Identifying a crystal with a given elastic constant C13 among crystals that contain bromine

Which of 13 crystals that contain bromine has an elastic constant C13 of 45.51 GPa, within 2.00 GPa? The elastic constant C13 is calculated for one candidate at a time with PET-OMat-S in UPET. Earlier calculations provide the formation energy for every candidate. These values are collected below.

| candidate | formation energy (eV/atom) |
|---|---|
| Ni2BiBr (P-4m2) | 0.214 |
| Cu2Br3 (R-3c) | -0.376 |
| RbYBr2Cl2 (R3m) | -2.126 |
| CsRbSn2Br6 (P4/mmm) | -1.341 |
| KYBr2Cl2 (R3m) | -2.123 |
| CsLiBrCl (P4/nmm) | -1.911 |
| Ti4P2IBr (P-6m2) | -0.777 |
| Mg2SbBr (R-3m) | -0.676 |
| Cu2IBr (R3m) | -0.288 |
| HfBrCl (P4/nmm) | -0.758 |
| NaHgBr2 (R-3m) | -0.898 |
| NaYBr2Cl2 (R3m) | -2.027 |
| In2Ni3PBr (R3m) | -0.237 |

Among crystals that contain bromine, a higher formation energy has mostly gone together with a higher elastic constant C13 in earlier results, and the choice of candidates is guided by this.

We start with CsLiBrCl, which gives 5.79 GPa.

Because this is too low, the search moves to Ni2BiBr, a crystal with a higher formation energy of 0.214 eV/atom. Its result is 49.67 GPa.

A straight line through the last two results puts the target at a formation energy of about 0.013 eV/atom. Of the crystals left, In2Ni3PBr comes nearest, with -0.237 eV/atom, and gives 45.54 GPa.

The search thus ends with this crystal, which meets the target within the tolerance.